## Product of resistivity and mean free path of PdTe2 (CdI2 type) as a function of pressure

Task: find the pressure at which PdTe2 (CdI2 type) has a product of resistivity and mean free path of 12.463 ×10⁻¹⁶ Ω m², give or take 0.080 ×10⁻¹⁶ Ω m². Each run uses r2SCAN in the unnamed plane-wave code. Only a fixed set of settings is allowed: 0, 1, 2 and 3 GPa.

To begin, we take 0 GPa. This yields 14.188 ×10⁻¹⁶ Ω m². Starting at an extreme setting gave a value that was too high. Only one direction is now open. The next run uses 1 GPa and returns 13.701 ×10⁻¹⁶ Ω m².

A linear estimate from the last two points puts the target near 3.5 GPa. We run at 3 GPa, the closest setting on offer, and get 12.497 ×10⁻¹⁶ Ω m². The result falls within the tolerance. No further runs are needed.

Here are all the runs from this section, listed in the order they were made.

```
pressure (GPa)	resistivity × mean free path (×10⁻¹⁶ Ω m²)
0	14.188
1	13.701
3	12.497
```